Here is how I found the share of Ir replaced by Pt at which AgIr (WC type) has a volume per atom of 16.33 Å³, to within 0.03 Å³. All runs were done with PBE in VASP 6.6.1. The settings open to us are 0, 25, 50, 75 and 100 %, and no other values can be run.

I started at 50 % and got 16.18 Å³. It was too low, and without a second point I had no idea which way to go, so I ran 0 % as well, giving 15.92 Å³. Drawing a straight line through the last two results puts the target at roughly 79 %. The closest setting I could use was 75 %, and there the result was 16.32 Å³. Since this lies within the tolerance, the search was complete after three runs.